The question is at which biaxial strain in the (0001) plane the maximum zone-centre phonon frequency without LO shift of Si4SnC5 (P3m1) reaches 904 cm⁻¹, within 2 cm⁻¹, and GFN1-xTB calculations in tblite 0.8.0 are used to find it. We can run the calculation at -3.6, -2.4, -1.2 and 0 % and at no other setting.

At -2.4 %, the first result is 890 cm⁻¹.

This falls short of the target, but one point alone does not tell the direction, so the next run is at -3.6 %. It gives 905 cm⁻¹.

That falls within the tolerance, so no further runs are needed.

If the value is to be 904 cm⁻¹ exactly, interpolation between the runs gives about -3.52 %.